Searching crystals of space group Imm2 for a wanted minimum direct gap

The search runs over 11 crystals of space group Imm2. The target minimum direct gap is 1.141 eV, within 0.070 eV. One candidate at a time gets a rev-vdW-DF2 calculation in Quantum ESPRESSO. We start from what earlier calculations give us. That is the formation energy of every candidate, listed below.

\begin{tabular}{lr}
\hline
candidate & formation energy (eV/atom) \\
\hline
VReMo2S8 & -0.995 \\
Ge3SnSe2S2 & -0.336 \\
Pb4SeS3 & -0.603 \\
AlB3N4 & -0.961 \\
WMoTe3S & -0.292 \\
Mo2TeSe3 & -0.553 \\
WMo3Se8 & -0.652 \\
AlB3PN3 & -0.830 \\
WMo3Te2S6 & -0.789 \\
Ge4SeS3 & -0.325 \\
WMo3S8 & -1.022 \\
\hline
\end{tabular}

We can lean on earlier results for crystals of space group Imm2. In those, the minimum direct gap is mostly smaller where the formation energy is higher. So we pick candidates with that in mind.

We start with Pb4SeS3. The result is 0.974 eV. We fell short. So we pick WMo3Se8, which has a lower formation energy of −0.652 eV/atom. The result is 1.175 eV. That result falls inside the tolerance. The search ends here with this crystal, after two runs.